### Data for crystals that contain tin: locating a given density

The aim is to find which of 9 crystals that contain tin has a density of 5.5 g/cm³, to within 0.2 g/cm³. The density is calculated with PBEsol in Quantum ESPRESSO, one candidate at a time. For every candidate, the mean atomic mass is known in advance:

```
candidate	structure	mean atomic mass (u)
PtSnTe4	P2/m	137
SnSiO4	C222_1	35
Ca2SnPI3	P4/mmm	87
SiSn	zinc blende	73
HgSn3	P6_3/mmc	139
Li2ZnSnS4	I-42m	41
SnC	rock salt	65
ScInSn	half-Heusler	93
NiCu2Sn	Heusler	76
```

The choice is guided by earlier results for crystals that contain tin: within that group, those with a higher mean atomic mass mostly show a higher density. The search starts with HgSn3, which gives 9.1 g/cm³. The result is above the target, which points to a crystal with a lower mean atomic mass. Ca2SnPI3, whose mean atomic mass is 87 u, gives 4.4 g/cm³. On a straight line through the two latest results, the target corresponds to a mean atomic mass of about 99 u. Among the remaining candidates ScInSn is nearest, with 93 u. Its value is 5.9 g/cm³. The search ends here without a result. By the rule applied and the data gathered, the mean atomic mass of the wanted crystal ought to lie between 87 u and 93 u. No remaining candidate has a value in this window. The closest approach was 5.9 g/cm³, for ScInSn.